Our question: at what share of Se replaced by S does the lattice parameter b of MoSnSe4 (P2_1/m) reach 3.471 Å, within 0.007 Å? We answer it with PBE+D3(BJ) calculations in VASP. Our choice is limited to 0, 12.5, 50, 75 and 100 %. Any other setting is outside what we can compute.

First try: 12.5 %. This gives 3.565 Å.

That is too high. One run does not tell us which way to go. So we make a second run, at 50 %. It gives 3.507 Å.

Draw a straight line through the last two runs. It reaches the target at about 73 %. The nearest available setting is 75 %. It gives 3.469 Å.

This is within the tolerance, and the search ends. In total we made three runs.

Below, each run appears once, in the order in which it was made.

| share replaced (%) | b (Å) |
|---|---|
| 12.5 | 3.565 |
| 50 | 3.507 |
| 75 | 3.469 |